We want a crystal with a formation energy of -1.07 eV/atom, give or take 0.10 eV/atom, from a set of 13 crystals that contain titanium. Each candidate gets its own LDA calculation in VASP 6.6.1.

Earlier calculations give the mean nearest-neighbour distance for each candidate:

```
candidate            mean nearest-neighbour distance (Å)
Ca2TiSnO6 (I4/m)                                  2.0319
TiNi2PtSi4 (Pm)                                   2.3630
TiMo3N4 (P-3m1)                                   2.1312
ZrTiPb2 (Pmma)                                    2.9199
TiNb3 (P4/mmm)                                    2.7892
Ti2TaPd3Ge3 (Amm2)                                2.5202
Ti4TaNbAl9Mo (Pmmm)                               2.7561
TiAsCl (P3m1)                                     2.4678
TiCo (WC type)                                    2.4625
LiTi2BiO6 (R3)                                    1.9336
Ba2TiTaO6 (P4/mmm)                                2.1540
TiTaSi2 (P4/mmm)                                  2.6943
Ba2TiNbO6 (Fm-3m)                                 2.1624
```

The choice is guided by earlier results for crystals that contain titanium. There, crystals with a larger mean nearest-neighbour distance mostly had a higher formation energy.

First up is Ti4TaNbAl9Mo, with a formation energy of -0.35 eV/atom. The last result sits above the target. Next comes Ti2TaPd3Ge3, with its smaller mean nearest-neighbour distance of 2.5202 Å, and it gives -0.66 eV/atom. Drawing a straight line through the last two results, the target should lie near a mean nearest-neighbour distance of 2.2082 Å. The closest remaining candidate is Ba2TiNbO6 (2.1624 Å), which gave -3.44 eV/atom. The linear estimate is a mean nearest-neighbour distance of about 2.4674 Å. TiAsCl, whose mean nearest-neighbour distance is 2.4678 Å, comes nearest and gives -1.02 eV/atom. That fits the target of -1.07 eV/atom. The crystal is found after four runs.